I searched 12 lead-doped crystals for one with a substitution energy of 1.573 eV, allowing 0.200 eV either way. The substitution energy of each candidate came from a separate PET-OMat-S calculation in UPET 0.3.1. Earlier calculations give the change in volume per atom for every candidate, listed here:

| candidate | crystal structure | defect | change in volume (%) |
|---|---|---|---|
| Mg2CuAgAs2 | P-4m2 | Pb-doped, cell of 24 atoms | 2.57 |
| AlIn4P5 | R3m | Pb-doped, cell of 30 atoms | 1.15 |
| Al4In4Sb3AsP4 | R3m | Pb-doped, cell of 32 atoms | 1.12 |
| Ba4Bi3 | I-43d | Pb-doped, cell of 28 atoms | 0.29 |
| LiBi | P4/mmm | Pb-doped, cell of 32 atoms | -0.19 |
| Ti5C2N3 | C2/m | Pb-doped, cell of 30 atoms | 3.42 |
| MnAl12 | Im-3 | Pb-doped, cell of 26 atoms | 3.37 |
| Hf3Ru3As2P | P-6 | Pb-doped, cell of 27 atoms | 2.70 |
| Ga3AlN4 | P-43m | Pb-doped, cell of 32 atoms | 3.70 |
| GaPt5P | P4/mmm | Pb-doped, cell of 28 atoms | 2.27 |
| FeCo | CsCl type | Pb-doped, cell of 32 atoms | 3.17 |
| Cu3AsS4 | Pmn2_1 | Pb-doped, cell of 32 atoms | 4.80 |

A helpful pattern from earlier work on lead-doped crystals is that those with a larger change in volume per atom mostly have a higher substitution energy. We can use that to decide which candidate to try.

The first candidate is Pb-doped AlIn4P5, and its substitution energy comes out at 1.324 eV. The value is too low. Going to a larger change in volume per atom leads to Pb-doped GaPt5P at 2.27 %, which gives 1.638 eV. That is close enough to 1.573 eV, so the search stops with this crystal.